Which of the crystals of four elements reaches the target formation energy

The study searches 15 crystals of four elements for one with a formation energy of −1.35 eV/atom, within 0.10 eV/atom. We compute the formation energy for one candidate after another, using r2SCAN in the unnamed code.

The table below lists the volume per atom of every candidate from earlier calculations.

\begin{tabular}{lr}
\hline
candidate & volume per atom (Å³) \\
\hline
LiTaCu2S4 (P-42m) & 22.824 \\
Hf2TiC2N (P-3m1) & 11.480 \\
VPdSiGe (Pm) & 14.908 \\
GeSnSb2Te5 (Cm) & 32.969 \\
BaTi2SnO7 (Imma) & 12.434 \\
ZnSnBiP (I2\_12\_12\_1) & 28.034 \\
Al2In2Sb3As (Cmm2) & 30.402 \\
CuPdSnSb (P3m1) & 19.619 \\
Mg4CdSe2S3 (R3m) & 24.609 \\
Ni3PdSi3Ge (Pm) & 12.997 \\
Ti3VAl2N2 (P3m1) & 12.656 \\
ScTa2NbRe2 (Cm) & 17.960 \\
YSc2In2N5 (Imm2) & 12.566 \\
NiPtSiGe (P2\_1/m) & 14.260 \\
KSrZr2O6 (P4/mmm) & 14.442 \\
\hline
\end{tabular}

The search draws on earlier results for crystals of four elements, in which the formation energy is mostly higher where the volume per atom is larger. LiTaCu2S4 comes first and gives −0.95 eV/atom. Too high. The next candidate, CuPdSnSb, has a smaller volume per atom (19.619 Å³) and yields −0.24 eV/atom. Contrary to the rule of thumb, CuPdSnSb takes the value further from the target. The volume per atom alone does not decide the outcome, and we continue. Since the value lies above the target, we choose a smaller volume per atom and calculate Hf2TiC2N (11.480 Å³), which gives −1.41 eV/atom. That matches the target of −1.35 eV/atom, and the search stops after three runs.